Which of 12 crystals that contain nitrogen has a minimum direct gap of 4.4 eV, within 0.1 eV? We calculate the minimum direct gap with r2SCAN in the unnamed code, one candidate at a time. Before these calculations, the structures had been relaxed with another method, PBE. We already have the mean atomic mass for all candidates, as listed below.

| candidate | structure | mean atomic mass (u) |
|---|---|---|
| AlGa5N6 | P3m1 | 38 |
| Ge3N4 | P31c | 39 |
| Ti4SN4O | Cm | 30 |
| ZrTiN2O | Cc | 37 |
| ZrSi5N8 | I-4 | 25 |
| ScAlGaN3 | C2/c | 31 |
| AlGa2In3N6 | Cm | 50 |
| Y2Sc2AlIn3N8 | P2 | 47 |
| Sn3N4 | P31c | 59 |
| Si3Ge3N8 | Imm2 | 30 |
| YScInN3 | P3m1 | 48 |
| ZnAl6SiN8 | Pm | 23 |

The choice of candidate is guided by earlier results for crystals that contain nitrogen, in which a higher mean atomic mass mostly came with a smaller minimum direct gap.

The search starts with Ti4SN4O, which gives 2.3 eV. That is too low. Moving to a lower mean atomic mass, we take ZnAl6SiN8, whose mean atomic mass is 23 u. Its result is 4.4 eV. This result meets the tolerance, so this crystal is the one we wanted.